Here the question was which of 17 films that contain zirconium reaches a density of states near the Fermi level of 1.54 states/eV per atom, to within 0.04 states/eV per atom. The candidates were done one after another with PBEsol in GPAW. Previous calculations provide the mean nearest-neighbour distance of all candidates, as follows:

| candidate | crystal structure | film | mean nearest-neighbour distance (Å) |
|---|---|---|---|
| ZrAu2(110) | I4/mmm | 12.5 Å | 2.87 |
| ZrAgGe(001) | I4/mmm | 21.5 Å | 2.73 |
| Zr3Cd(111) | Cu3Au type | 7.6 Å | 3.05 |
| ZrMoTe8(100) | P422 | 12.9 Å | 2.83 |
| ZrVC2(110) | P4/mmm | 4.4 Å | 2.06 |
| Zr2Ag(001) | I4/mmm | 17.9 Å | 2.97 |
| ZrNi(001) | Cmcm | 10.0 Å | 2.56 |
| ZrHfSe4(11-20) | R-3m | 7.4 Å | 2.62 |
| ZrTiSi2(100) | – | 7 Å, Ti at the surface | 2.49 |
| Zr2HfN3(10-10) | P-3m1 | 5.5 Å | 2.07 |
| ZrTi2CN2(110) | I4mm | 4.4 Å | 2.08 |
| ZrPtSi2(010) | Pmn2_1 | 11.5 Å | 2.51 |
| BaZrPI(11-20) | R3m | 8.1 Å | 2.76 |
| ZrHfZn(110) | – | 9 Å, Zn at the surface | 2.81 |
| ZrHfC2(010) | Pmmn | 4.6 Å | 2.20 |
| ZrHfNbN3(110) | I4mm | 8.9 Å | 2.17 |
| Zr2Al(11-20) | P6_3/mmc | 9.7 Å | 2.84 |

The choice is guided by earlier results for films that contain zirconium: in those, a larger mean nearest-neighbour distance mostly came with a higher density of states near the Fermi level.

Starting with ZrHfNbN3(110), the calculated density of states near the Fermi level is 0.36 states/eV per atom. Too low, so the next choice is a crystal whose mean nearest-neighbour distance is larger. That is Zr3Cd(111), at 3.05 Å, and it comes out at 1.51 states/eV per atom. This is close enough to the target of 1.54 states/eV per atom, so the search ends here, after two runs.